Here 11 crystals of three elements are screened for a band gap of 0.6 eV, with a tolerance of 0.1 eV, by calculating one candidate after the other with WC in SIESTA. The crystal structures were relaxed beforehand with PBEsol. For all candidates the mean atomic mass is known in advance, as shown in the following table.

| candidate | structure | mean atomic mass (u) |
|---|---|---|
| Al2AsP | P-4m2 | 40.0 |
| AlTlO2 | Fd-3m | 65.8 |
| NaAlO2 | Fd-3m | 20.5 |
| GeSb2Se4 | I-4m2 | 90.3 |
| AlCuO2 | Pna2_1 | 30.6 |
| MnPdSb | I-4m2 | 94.4 |
| Al2TeC | R3m | 48.4 |
| ZrGe2N4 | R3m | 41.8 |
| Sc4AlN5 | I4/m | 27.7 |
| NiSbSe | P2_13 | 86.5 |
| YAlSe3 | Imma | 70.6 |

Earlier results for crystals of three elements show that those with a higher mean atomic mass mostly have a smaller band gap, which helps guide the choice of the next candidate.

1. First up is AlTlO2, with a result of 2.1 eV.
2. The result is too high, so a crystal whose mean atomic mass is higher comes next. That is MnPdSb (94.4 u), which gives 0.0 eV.
3. From a straight line through the last two points, the target should lie at a mean atomic mass of around 86.2 u. NiSbSe, at 86.5 u, is the closest of those left and gives 0.0 eV.
4. Being too low, this calls for a candidate with a mean atomic mass that is lower. YAlSe3, at 70.6 u, gives 0.6 eV.

This is the crystal we were looking for, so the search stops here.